On the strain along [110] under uniaxial stress at which CsPbIBr2 (P4/mmm) attains a set band gap

For CsPbIBr2 (P4/mmm), the strain along [110] under uniaxial stress is varied until the band gap equals 2.383 eV within 0.004 eV. All runs use GLLB-SC in GPAW. A separate PBEsol relaxation preceded these calculations. Runs are restricted to the settings -1.6, -0.8, 0, +0.8 and +1.6 %.

At +1.6 %, the first result is 2.405 eV.

An extreme setting was used first and produced a result above the target. Only one side of the range is left to search. +0.8 % gave 2.382 eV.

With this, the target of 2.383 eV is matched within the tolerance. The search ends here.